This entry searches for the biaxial strain in the (001) plane at which the volume per atom of Al4CdCuO8 (F-43m) is 10.286 Å³, allowing 0.008 Å³. SevenNet-0 calculations in SevenNet supply the values. For reference, the settings that can be run are -1, 0, +1 and +2 %. Values in between cannot be computed directly.

Starting at 0 %, the calculation gives 10.341 Å³. So far the result is too high. It is known that stretching a crystal usually gives it more volume. That points to -1 % as the next setting, and it gives 10.285 Å³. That is close enough to the target of 10.286 Å³, and the search stops after two runs. An interpolation between runs gives about -0.98 % for exactly 10.286 Å³.